For CoNi3Si2Ge2 (Pm), we look for the biaxial strain in the (010) plane that gives a volume per atom of 12.808 Å³ within 0.007 Å³. Each run is a calculation with PET-OMat-S in UPET. Each run must use one of the following settings: -0.8, 0, +0.8 and +1.6 %.

We begin at 0 % and obtain 12.757 Å³.

It is known that stretching a crystal usually gives it more volume. With the present value too low, the search therefore continues with +0.8 %, and the result is 12.787 Å³.

From the last two runs, a linear estimate gives about +1.36 %. The next run is made at +1.6 %, the setting closest to it, with the result 12.822 Å³.

The search ends without a setting that meets the tolerance. Between the neighbouring settings +0.8 % and +1.6 % the result passes the target of 12.808 Å³, yet both results lie outside the tolerance. The best available is +1.6 %, which gives 12.822 Å³, and a straight-line estimate puts the target at about +1.28 %.

For reference, the following table summarises every run in the sequence in which it was performed.

```
strain (%)  volume per atom (Å³)
0                         12.757
0.8                       12.787
1.6                       12.822
```